### Determination of the pressure that yields a target density in BaSrFeBiO6 (F-43m)

The aim is to identify the pressure for which BaSrFeBiO6 (F-43m) exhibits a density of 7.166 g/cm³ within 0.020 g/cm³. The calculations employ PBEsol as implemented in the unnamed code. The set of settings at which runs were possible comprises 0, 2, 4, 6 and 8 GPa and no others.

We begin at 0 GPa, which gives 7.111 g/cm³. The value obtained so far is too low. Since pressure raises the density, the next run used 2 GPa, which gave 7.207 g/cm³. The target of 7.166 g/cm³ lies between the results for 0 GPa and 2 GPa, which are neighbouring settings, but neither result falls within the tolerance. The closer of the two is 2 GPa, at 7.207 g/cm³. Linear interpolation between them reaches the target at approximately 1.1 GPa.